**Finding the strain along [010] under uniaxial stress that gives NaGe2N3 (Cmc2_1) the wanted mean nearest-neighbour distance**

To find the strain along [010] under uniaxial stress that brings the mean nearest-neighbour distance of NaGe2N3 (Cmc2_1) to 1.927 Å, within a tolerance of 0.001 Å, a sequence of PBE calculations was run with Quantum ESPRESSO 7.5. In practice this question can only be addressed at -2.25, -1.5, -0.75 and 0 %, since these are the only settings at which runs are possible.

The search begins at 0 %, where the result is 1.933 Å.

The result so far was too high, and since stretching a crystal usually moves its atoms apart, the next run used -1.5 %, which gave 1.927 Å. Since this meets the target of 1.927 Å within the tolerance, the search ended here, having required two runs in all.